Goal: among 13 crystals that contain sulfur, find one whose band gap is 1.16 eV within 0.07 eV. Method: AM05 calculations in SIESTA 5.4.2, one candidate after another.

From earlier calculations, the formation energy of every candidate is already known:

| candidate | structure | formation energy (eV/atom) |
|---|---|---|
| W4BS | I-4m2 | 0.36 |
| SrLuCuS3 | Cmcm | -1.73 |
| NbCrS2O10 | P4 | -1.68 |
| Ga2CS | R3m | -0.05 |
| HgS | P4_2/mnm | -0.26 |
| Al6Cd4SO12 | I-43m | -2.30 |
| SrScCuS3 | Cmcm | -1.70 |
| MgCd4HgSeS5 | Cm | -0.67 |
| HgS | R3m | -0.28 |
| Mg3Zn4Se5S2 | R3m | -0.87 |
| Mg3HgSe2S2 | Cmm2 | -1.07 |
| TiPbSO2 | P4mm | -1.90 |
| TaBiS4 | Cmmm | -0.49 |

To decide which candidate to try, we use what is known about crystals that contain sulfur. Earlier results show that those with a higher formation energy mostly have a smaller band gap.

Starting with W4BS, we obtain 0.00 eV. To raise the result, we choose a lower formation energy. The candidate MgCd4HgSeS5 (-0.67 eV/atom) gives 1.17 eV. No further crystals need to be checked, because this result is within the tolerance. This crystal is the one that was looked for.